## Strain along [001] under uniaxial stress required for a target uniaxial stress in SrSi2 (I4_1/amd)

To find the strain along [001] under uniaxial stress giving SrSi2 (I4_1/amd) a uniaxial stress of −1.6 GPa (tolerance 0.3 GPa), a series of PBE calculations was run in CP2K. Permitted settings for the runs: -2.4, -1.2, +1.2 and +2.4 %.

At +2.4 %, the calculated value is 2.9 GPa.
More stretching needs more tensile stress, and the value so far is too high. The next run accordingly uses +1.2 % and yields 1.5 GPa.
A straight line through the last two points meets the target at about −1.5 %, so the next run is at −1.2 %, the nearest available setting. It gives −1.6 GPa.
The result is within the tolerance, so no further runs are needed. Total: three runs.